## Screening crystals of four elements by effective electron mass

The search covers 10 crystals of four elements and seeks an effective electron mass of 0.65 mₑ, within 0.02 mₑ, using BLYP in VASP 6.6.1 for one candidate after another. The crystal structures come from an earlier relaxation with a different method, PBE. The table below lists the band gap for each candidate, taken from earlier calculations.

```
candidate,band gap (eV)
Y2TaBiO7 (Imma),2.236
LaY3Al4O12 (Im-3m),3.120
Y2NbBiO7 (Imma),2.184
Sr2ZrHfO6 (I4/m),3.894
GaCuSeS (P-4),0.361
GeSnTeS (Cm),0.559
Ba2HgB2O6 (R-3m),1.544
BiSbAs2O10 (P-1),1.121
YAl10InN12 (P-1),3.602
La3YAl4O12 (Im-3m),3.488
```

For crystals of four elements, earlier results link a larger band gap to a larger effective electron mass in most cases. The choice of the next candidate follows this trend.

A calculation for Y2TaBiO7, the first candidate, gives an effective electron mass of 0.79 mₑ.

The value is too high, so BiSbAs2O10, with a smaller band gap of 1.121 eV, comes next and gives 0.64 mₑ.

This crystal is the one the search looks for, so the search stops here.